The aim is to find, among 13 crystals that contain selenium, one with an electronic permittivity of 13.796, give or take 0.400. Candidates are calculated one by one with PBE+D3(BJ) in VASP 6.6.1.

For every candidate, earlier calculations provide the minimum direct gap, listed below.

| candidate | structure | minimum direct gap (eV) |
|---|---|---|
| MoTeSe | P6_3mc | 1.3 |
| WMo3Se8 | P-6m2 | 1.4 |
| Al2SeS | P6_3mc | 2.4 |
| Hf3SeS5 | P3m1 | 1.3 |
| TeSeO6 | C2 | 2.2 |
| WSe2 | R3m | 1.7 |
| MoSeS | R3m | 1.7 |
| ZnSe | P4/nmm | 1.5 |
| Al4SeS3 | P3m1 | 2.4 |
| Al2SeS | P-3m1 | 2.4 |
| BeSe | zinc blende | 4.5 |
| WSe2 | P6_3/mmc | 1.6 |
| MgSe | zinc blende | 2.7 |

Among crystals that contain selenium, a larger minimum direct gap has mostly gone with a lower electronic permittivity in earlier results. That is used here to pick candidates.

We start with BeSe. Its electronic permittivity comes out at 6.059.

Below target. Next is MgSe, chosen for its smaller minimum direct gap (2.7 eV), and it gives 4.639.

Contrary to the rule of thumb, MgSe moved the result away from the target. Other factors besides minimum direct gap are at work, so the search continues. Since the value falls short, we turn to MoTeSe, with a smaller minimum direct gap of 1.3 eV. The result is 16.555.

By a straight line through the two latest points, the target corresponds to a minimum direct gap of about 1.6 eV. We pick WSe2 (P6_3/mmc), at 1.6 eV, and get 13.090.

Using a linear estimate, a minimum direct gap of about 1.5 eV should hit the target. The best match left is ZnSe, with 1.5 eV, and its result is 7.686.

The result for ZnSe moved away from the target, against the rule of thumb, so minimum direct gap is not all that counts. The search goes on. Since the value falls short, we turn to WMo3Se8, with a smaller minimum direct gap of 1.4 eV. The result is 14.050.

This crystal meets the target, so the search is done.